### Selecting from crystals that contain gallium by estimated Vickers hardness

Question: which of 9 crystals that contain gallium has an estimated Vickers hardness of 4.3 GPa, within 0.1 GPa? The estimated Vickers hardness is calculated one candidate at a time with GFN1-xTB in tblite.

Each candidate's bulk modulus is already known from earlier calculations, as listed below.

```
candidate    structure  bulk modulus (GPa)
Al8GaInP10          Pm               69.58
GaIn4AsP4         Imm2               66.67
GaAlAs2          I-42d               61.46
AlGa3SbP3         Amm2               67.43
Al2Ga3As2P3        R3m               64.77
Al4GaAs5           R3m               64.30
AlGa2P3          I-4m2               69.30
Ga2InAs3        P6_3mc               59.59
Al5Ga3As7P          Cm               63.67
```

Among crystals that contain gallium, a higher bulk modulus has mostly gone with a higher estimated Vickers hardness in earlier results. The search uses this to pick candidates.

Run 1, AlGa2P3: 5.7 GPa.

To bring the value down, GaAlAs2 is chosen for its lower bulk modulus (61.46 GPa). Result: 4.4 GPa.

This crystal meets the target within the tolerance. The search stops here.